We wanted to find the biaxial strain in the (10-10) plane at which AlGaSbP (R3m) had a maximum zone-centre phonon frequency without LO shift of 369.2 cm⁻¹, give or take 1.0 cm⁻¹. For that we ran PBEsol in VASP. Only the settings -3, -1.5, 0, +1.5 and +3 % are admissible for the calculations.

We started at 0 % and got 377.8 cm⁻¹. Since the result was too high and one run said nothing about the direction, the next run went at +1.5 %. It came out at 372.7 cm⁻¹. Going by a straight line through the two latest results, the target sat at roughly +2.5 %. The closest setting on offer was +3 %, which came out at 369.1 cm⁻¹. This result was close enough to the target of 369.2 cm⁻¹, and the search ended after three runs.